**Finding the biaxial strain in the (010) plane that gives ZrHfO4 (Pc) the wanted density**

Here we search for the biaxial strain in the (010) plane that gives ZrHfO4 (Pc) a density of 7.63 g/cm³, within 0.01 g/cm³. Each run is a calculation with SevenNet-l3i5 in SevenNet. We can only run the calculations at the following settings: -0.5, 0, +0.5 and +1 %. Values in between are not available.

For a start, we try 0 %, which gives 7.72 g/cm³.

The value so far is too high. Since stretching a crystal usually lowers its density, the next run uses +1 %, and it gives 7.63 g/cm³.

Good, that lies within the tolerance of the target value. The search ends here.